## A search of crystals of space group I4/mmm for a given density

Which of the 12 crystals of space group I4/mmm has a density of 9.03 g/cm³? A result within 0.40 g/cm³ is accepted, and the density is obtained for each candidate separately from PBEsol calculations in VASP. Values of mean atomic mass, already available for all candidates, are listed here.

```
candidate    mean atomic mass (u)
Ba3In2O6                     67.1
Ag2Sb2Te3Se                 115.1
NiPt2                       149.6
KC2                          21.0
Hg4Pd5                      148.3
Zr4P4C                       55.6
Mg3Cd2O5                     37.8
Nb4Ag                        95.9
Fe3Pt2                      111.5
SrAg2Sn2                    108.2
EuReBiSb                    167.2
ZrW2Si2                     103.0
```

Earlier results for crystals of space group I4/mmm show that those with a higher mean atomic mass mostly have a higher density. This is used to guide the choice of the next candidate. A first calculation is made for Mg3Cd2O5, giving 5.62 g/cm³. As the result is too low, Zr4P4C is taken next, its mean atomic mass of 55.6 u being higher. The calculation gives 3.91 g/cm³. The result for Zr4P4C has moved away from the target, contrary to the rule of thumb, so the mean atomic mass is evidently not all that matters. The search is nevertheless continued. Since the result falls short of the target, the next candidate should have a higher mean atomic mass. ZrW2Si2 is chosen (103.0 u), and 10.49 g/cm³ is obtained. From a linear estimate based on the last two results, the target should be met at a mean atomic mass near 92.5 u. The closest candidate left is Nb4Ag, with 95.9 u, for which 9.14 g/cm³ is obtained. The target of 9.03 g/cm³ is met by Nb4Ag, for which 9.14 g/cm³ is obtained. In all, four runs were needed.